The question was which of 14 crystals of three elements has a Debye temperature of 251.01 K, within 20.00 K. The Debye temperature was calculated with MACE-MPA-0 in MACE 0.3.16, for one candidate at a time. For each candidate the mean nearest-neighbour distance was known beforehand from earlier calculations, as shown in the following table.

```
candidate,mean nearest-neighbour distance (Å)
Cu3AgPt (R3m),2.632
Al2InSb3 (P3m1),2.708
Cd2SeS (R-3m),2.796
Ta2Nb4O15 (Cm),1.944
Ti2N2O (Cc),1.901
Al2NiS4 (C2/m),2.378
InPbS2 (P4/mmm),2.929
Fe2Pd3Pt3 (P4mm),2.753
In3AsP2 (P3m1),2.597
Sr3Rh2O7 (I4/mmm),2.146
MgZrS3 (Cm),2.498
ZrCrN2 (P4/mmm),2.184
TiTa2Ru3 (P-3m1),2.695
NbVC2 (P4/mmm),2.174
```

For crystals of three elements, a larger mean nearest-neighbour distance has been found in earlier results to go mostly with a lower Debye temperature. The choice was guided by this.

First, NbVC2 was calculated, with a result of 775.00 K. Too high a result was obtained, and the next candidate, InPbS2, was picked for its larger mean nearest-neighbour distance of 2.929 Å. Its result is 205.49 K. The last two results, joined by a straight line, reach the target at a mean nearest-neighbour distance of about 2.869 Å. The candidate nearest to this, Cd2SeS (2.796 Å), gave 250.62 K. The tolerance is met, so this is the crystal that was being looked for.